This memo reports a search for the biaxial strain in the (001) plane at which Mn3MoO8 (P2/m) has a strain normal to the plane of -2.2 %, to within 0.2 %. All runs use PBE in Quantum ESPRESSO. Only the following settings can be checked: -2, -1, +1 and +2 %.

Run 1 was made at -2 % and gave 2.3 %. So far the value is too high, and a crystal that is stretched in a plane usually gets thinner across it. On that basis -1 % is next. Outcome: 1.2 %. Drawing a straight line through the last two results puts the target near +2.1 %. At +2 %, the nearest setting available, the result is -2.1 %. Since this is within tolerance, the search ends after three runs.